This memo describes a search for the strain along [010] under uniaxial stress at which TaNbP2 (Imm2) has a volume per atom of 16.03 Å³, within 0.01 Å³. Each run is a calculation with PBE in GPAW 26.7.0. Calculations can be run only at the following settings: 0, +0.75, +1.5 and +2.25 %.

We start at 0 %, which gives 15.95 Å³. So far the result is too low. It is known that stretching a crystal usually gives it more volume, and this points to +1.5 % as the next setting. That run gives 16.03 Å³. That is within the accepted range of the target, so the search finishes here.